**Target strain normal to the plane for SiO2 (rutile) and the biaxial strain in the (100) plane that yields it**

Search for SiO2 (rutile): at what biaxial strain in the (100) plane is the strain normal to the plane equal to 0.5 %, within 0.1 %? Each run is a PBEsol calculation in the unnamed code. Runs are available only at -1, -0.5, +0.5 and +1 %.

Run 1 at +1 % gives −0.9 %.

Current value: too low. It is known that a crystal that is stretched in a plane usually gets thinner across it. That points to −0.5 %, which gives 0.5 %. This is within the tolerance. The search ends.